GaIn3P4 (P-43m): setting the mean nearest-neighbour distance by biaxial strain in the (111) plane

The question is which biaxial strain in the (111) plane brings the mean nearest-neighbour distance of GaIn3P4 (P-43m) to 2.4413 Å, within 0.0030 Å. Calculations with PBE in VASP 6.6.1 answer it. The set of possible settings is limited to -2.4, -1.2, 0, +1.2 and +2.4 %.

At +2.4 %, the first result is 2.4945 Å.

So far the result is too high. Since stretching a crystal usually moves its atoms apart, the next setting is 0 %. It gave 2.4767 Å.

The last step helped but fell short. At −1.2 %, further along, the result is 2.4596 Å.

Fitting a straight line to the last two points puts the target at about −2.5 %. The run at −2.4 %, the nearest option, gives 2.4433 Å.

This meets the target of 2.4413 Å within the tolerance. The search stops after four runs.